A worked example: screening crystals of four elements by effective hole mass

We have 12 crystals of four elements, and we want to find one with an effective hole mass of 1.3 mₑ, within 0.1 mₑ. The effective hole mass is calculated with PBEsol in GPAW, one candidate at a time. The table below lists the band gap of each candidate, known from earlier calculations.

```
candidate    structure  band gap (eV)
YIn2BiO6         P-3m1           1.25
SrHf2PbO6       P4/nbm           3.22
BaTi2PbO6        Fm-3m           1.84
Zr3HfPt4Ge4      P-43m           1.20
HfTiSi2O8        I-4m2           2.66
Ca2YInSe5       Cmc2_1           1.32
AlGaInAs3         Fdd2           0.52
MgZn2SeS2        I-4m2           1.94
MgZnCd2Te4       P-42m           1.15
Rb2YAgCl6        Fm-3m           3.52
K2CdCl2F2       I4/mmm           3.46
Na2AlGaTe4          Pc           1.70
```

Let us use what is already known about crystals of four elements. For these crystals, earlier results show that a larger band gap mostly comes with a larger effective hole mass, and this helps us decide which candidate to try. The first candidate is Zr3HfPt4Ge4. Its effective hole mass comes out as 0.4 mₑ. Since the value is too low, a crystal with a larger band gap is chosen next. This is SrHf2PbO6, with 3.22 eV, and it gives 1.3 mₑ. The calculation for SrHf2PbO6 gives 1.3 mₑ, which is close enough to 1.3 mₑ. We are done after two runs.